**Determination of the biaxial strain in the (0001) plane at which TaNbAg2O6 (R3) attains a specified mean nearest-neighbour distance**

This entry determines, by calculations with PBEsol in VASP, the biaxial strain in the (0001) plane that brings the mean nearest-neighbour distance of TaNbAg2O6 (R3) to 2.039 Å within 0.001 Å. The available runs are limited to the settings -3, -1.5, 0, +1.5 and +3 %.

The initial run is made at 0 % and gives 2.022 Å.

Given that stretching a crystal usually moves its atoms apart, a value that is too low points towards +1.5 %. The run at that setting gives 2.030 Å.

The straight line through the two most recent results meets the target at about +3.2 %. The nearest possible setting is +3 %, and it gives 2.039 Å.

That result lies within the tolerance, and the search is complete.